**Finding the thickness of a film with (0001) faces that gives Ga2O3 (R-3c) a wanted mean nearest-neighbour distance**

We determine the thickness of a film with (0001) faces for which the mean nearest-neighbour distance of Ga2O3 (R-3c) equals 1.83 Å within 0.01 Å, and we do so by running PBEsol calculations in VASP 6.6.1. Our runs are limited to the settings 4.5, 6.7, 9 and 11.2 Å.

The first run, at 6.7 Å, gives 1.87 Å. This is too high, and one run does not show which way to move, so we make a second run at 9 Å. It gives 1.88 Å. The last change takes us the wrong way. We therefore switch to 4.5 Å, on the other side, and obtain 1.83 Å. This lies within the tolerance of the target, so the search ends after three runs.